Finding the biaxial strain in the (001) plane that gives GaAgTeSe (Cc) a chosen band gap

We want the biaxial strain in the (001) plane that brings the band gap of GaAgTeSe (Cc) to 1.169 eV. A deviation of up to 0.005 eV is accepted. The runs use HSE06@PBE, in GPAW. The calculations used structures already relaxed with a different method, PBEsol. We can only run the calculations at -2.4, -1.2, 0, +1.2 and +2.4 %.

The first run is at 0 %. It gives 1.141 eV.

This falls short of the target. One result alone does not show the direction, so the next run is at -1.2 %. It returns 1.169 eV. This is within the tolerance, so the search ends.